Search among films that contain nitrogen by ionisation energy

Calculations with PBE in GPAW, done for one candidate at a time, are used to find which of 9 films that contain nitrogen has an ionisation energy of 5.832 eV, within 0.090 eV.

Listed below is the mean nearest-neighbour distance for each candidate, as found in earlier calculations.

```
candidate,crystal structure,film,mean nearest-neighbour distance (Å)
Sc2AlN3(010),Immm,4.5 Å,2.0928
InAlN2(11-20),P3m1,10.0 Å,1.9363
TaNO(001),P2_1/c,7.7 Å,1.9574
YScInN3(110),I4mm,9.5 Å,2.2529
InN(11-20),wurtzite,7.2 Å,2.1176
B6As2PN3(10-10),P31m,8.9 Å,1.6231
Sn3N4(0001),P6_3/m,3.5 Å,2.0314
Sc2AlInN4(010),C2/m,4.8 Å,2.0332
ScAlN2(110),P4/mmm,4.3 Å,2.0552
```

For films that contain nitrogen, earlier results point to a trend: a larger mean nearest-neighbour distance mostly comes with a lower ionisation energy. The choice of candidates follows it.

Starting with Sn3N4(0001), the calculation gives 6.057 eV.

This is too high, so a crystal with a larger mean nearest-neighbour distance comes next: ScAlN2(110), whose mean nearest-neighbour distance is 2.0552 Å. It gives 3.545 eV.

With the value below the target, Sc2AlInN4(010) is tried next for its smaller mean nearest-neighbour distance of 2.0332 Å. The result is 3.827 eV.

No untried candidate has a mean nearest-neighbour distance between 2.0314 Å and 2.0332 Å, which is where the results and the search rule place the wanted crystal. The search therefore stops here. Of the crystals computed, Sn3N4(0001) came closest, with 6.057 eV.